**Screening of crystals that contain thallium for a given Young's modulus**

The question is which of 14 crystals that contain thallium has a Young's modulus of 58 GPa, within 5 GPa. The Young's modulus is calculated for one candidate at a time with MACE-MPA-0 in MACE 0.3.16. The table below lists the volume per atom of each candidate, as obtained in earlier calculations.

| candidate | structure | volume per atom (Å³) |
|---|---|---|
| GdTlHg | P6_3/mmc | 26.2 |
| Ti12Zn2TlSn | P-6m2 | 17.3 |
| TlCuO2 | P-4m2 | 14.7 |
| ZnTl2SnS4 | C2/m | 24.2 |
| Tl3ICl2 | P-6m2 | 38.4 |
| VTl3Se3S | R3m | 29.1 |
| ZnTl2SiS4 | C2/m | 23.0 |
| Y2GaTlO6 | R3 | 13.6 |
| Sc3TlN | Pm-3m | 18.1 |
| TlAgSe2 | P3m1 | 30.3 |
| TlAgTe | Pnma | 29.4 |
| VMn2Tl | Heusler | 15.3 |
| LiLa2ZnTl2 | P-6m2 | 26.1 |
| Tl9Sb2AsS9 | P3m1 | 30.0 |

Among crystals that contain thallium, earlier results indicate that a larger volume per atom mostly goes with a lower Young's modulus. The search uses this as a guide.

The search starts with Tl3ICl2, for which the calculation gives 12 GPa. Since the value falls short of the target, the next candidate should have a smaller volume per atom. The calculation for TlAgSe2, whose volume per atom is 30.3 Å³, gives 23 GPa. This is below the target, so a crystal with a smaller volume per atom is taken next. The choice is LiLa2ZnTl2, whose volume per atom is 26.1 Å³, and it gives 58 GPa. This result, 58 GPa for LiLa2ZnTl2, satisfies the target, and the search concludes.